### Finding the pressure that gives TaVO4 (Cmmm) the wanted density

We look for the pressure at which TaVO4 (Cmmm) has a density of 7.63 g/cm³, within 0.03 g/cm³, and run PW91 calculations in SIESTA 5.4.2 to find it. The workflow accepts only 0, 5, 10, 15 and 20 GPa as settings, so the answer has to come from this list.

At 0 GPa, the first calculation yields 7.29 g/cm³. The current value is too low. Physics tells us that pressure raises the density. On that basis we pick 10 GPa next and get 7.62 g/cm³. With this result inside the tolerance, the search is complete.